This search varies the biaxial strain in the (001) plane for CsPbF3 (cubic perovskite). The target band gap is 2.92 eV, within 0.02 eV. Each run is a calculation with PBE in FLEUR. Calculations can be done at -1.5, -0.75, 0, +0.75 and +1.5 % and at no other setting.

At -1.5 %, the first run gives 2.78 eV.
Run 1 was at an end of the available range. The value was too low. The search continues on the one remaining side. Setting -0.75 % gives 2.87 eV.
A linear estimate from the last two runs gives about -0.33 %. The run is made at 0 %, the nearest setting. Result: 2.95 eV.
Settings -0.75 % and 0 % are neighbours. Their results bracket 2.92 eV, but neither lies within the tolerance. No setting in between is available. Best result: 0 %, with 2.95 eV. Estimate from a straight line: about -0.28 %.